The task is to find the pressure at which Zr8Mo4CN3 (P-3m1) has a density of 8.027 g/cm³, within 0.030 g/cm³. The runs use PET-OMAD-S in UPET 0.3.1. Only the following settings are available: 0, 4, 8 and 16 GPa.

Run one is made at 0 GPa and gives 7.767 g/cm³.
The value so far is too low. Since pressure raises the density, the next setting is 4 GPa, which gives 7.949 g/cm³.
The last step went the right way but not far enough, so the next run is at 16 GPa, further on. It gives 8.427 g/cm³.
With the target between the results at 4 GPa and 16 GPa, a setting in between, 8 GPa, gives 8.119 g/cm³.
Neither 4 GPa nor 8 GPa gives a result within the tolerance, although the target of 8.027 g/cm³ lies between them and no setting exists in between. The nearer one is 4 GPa, which gives 7.949 g/cm³. Interpolating linearly, the target would be reached at about 5.8 GPa.